Question: which of these 8 point defects in crystals that contain silicon reaches a substitution energy of 1.7 eV, within 0.1 eV? I answer it by calculating candidates one by one with PBEsol in the unnamed code. I start from the distances to the site's neighbours found in earlier calculations, listed here for each candidate.

```json
[
  {"candidate": "CoSi2", "crystal structure": "fluorite", "defect": "Cd-doped, cell of 48 atoms", "mean distance to neighbours (Å)": 2.5793},
  {"candidate": "Zr3SiGe2N8", "crystal structure": "Imm2", "defect": "In-doped, cell of 28 atoms", "mean distance to neighbours (Å)": 2.2448},
  {"candidate": "VSiC2", "crystal structure": "P3m1", "defect": "Bi-doped, cell of 48 atoms", "mean distance to neighbours (Å)": 2.3100},
  {"candidate": "SiC", "crystal structure": "zinc blende", "defect": "Mg-doped, cell of 54 atoms", "mean distance to neighbours (Å)": 2.0982},
  {"candidate": "TiSi2", "crystal structure": "Cmcm", "defect": "Ta-doped, cell of 30 atoms", "mean distance to neighbours (Å)": 2.6751},
  {"candidate": "NiSi2", "crystal structure": "fluorite", "defect": "W-doped, cell of 48 atoms", "mean distance to neighbours (Å)": 2.4460},
  {"candidate": "Ni3Si", "crystal structure": "Cu3Au type", "defect": "Sb-doped, cell of 32 atoms", "mean distance to neighbours (Å)": 2.5397},
  {"candidate": "SiO2", "crystal structure": "C2/c", "defect": "Yb-doped, cell of 36 atoms", "mean distance to neighbours (Å)": 2.0351}
]
```

I choose using a trend from earlier results for point defects in crystals that contain silicon: where the distance to the site's neighbours is larger, the substitution energy is mostly lower. The first candidate is W-doped NiSi2. Its substitution energy is 1.9 eV. The value is too high, so the next candidate is Sb-doped Ni3Si, with a larger distance to the site's neighbours of 2.5397 Å. It yields 1.7 eV. With 1.7 eV, Sb-doped Ni3Si is close enough to 1.7 eV. The search took two runs.